## Finding a crystal with a set Grüneisen parameter among crystals of space group Pm-3m that contain sulfur

I search 11 crystals of space group Pm-3m that contain sulfur for a Grüneisen parameter of 1.611 ± 0.030, calculating one candidate after another with PBEsol in Quantum ESPRESSO.

I start from the formation energies of the candidates, which earlier calculations provide:

```
candidate  formation energy (eV/atom)
Sr4Se3S                       -2.0998
Ca4TeS3                       -1.9867
BaCa3S4                       -2.0933
Sc4SN3                        -1.8517
SrPb3S4                       -0.9893
Sc4SeS3                       -1.9152
K8SeS3                        -1.0834
Ba4Se3S                       -2.0687
Sr4TeS3                       -2.0074
YPb3S4                        -0.8586
Y3ScS4                        -2.0979
```

Earlier results for crystals of space group Pm-3m that contain sulfur show that those with a higher formation energy mostly have a larger Grüneisen parameter. I use this to guide the choice.

1. My first run is for Sc4SeS3. The Grüneisen parameter is 1.945.
2. That is too high, so I turn to a crystal with a lower formation energy: Sr4Se3S, at -2.0998 eV/atom. It gives 1.485.
3. From a straight line through the two latest results, the target lies near a formation energy of -2.0492 eV/atom. Ba4Se3S, with -2.0687 eV/atom, is closest and gives 1.499.
4. That is too low, so I turn to a crystal with a higher formation energy: Ca4TeS3, at -1.9867 eV/atom. It gives 1.677.
5. The linear estimate from the last two runs is a formation energy near -2.0171 eV/atom. The closest remaining candidate is Sr4TeS3, at -2.0074 eV/atom. It gives 1.633.

The result is close enough to 1.611. I take this crystal as the answer.